Finding the pressure at which CrMo3N4 (P-3m1) has the wanted lattice parameter c

Using PBEsol in the unnamed plane-wave code, we search for the pressure that brings the lattice parameter c of CrMo3N4 (P-3m1) to 10.928 Å, accepting any result within 0.005 Å. The calculations can be done at 0, 5, 10 and 15 GPa and at no other settings.

The first run, at 0 GPa, gives 10.993 Å.

Our current value was too high. Physics helps here: pressure usually shortens the lattice parameters. That fixes the side of the next setting, 10 GPa, and the run there gave 10.931 Å. This lies close enough to the target value of 10.928 Å, so no further runs are needed.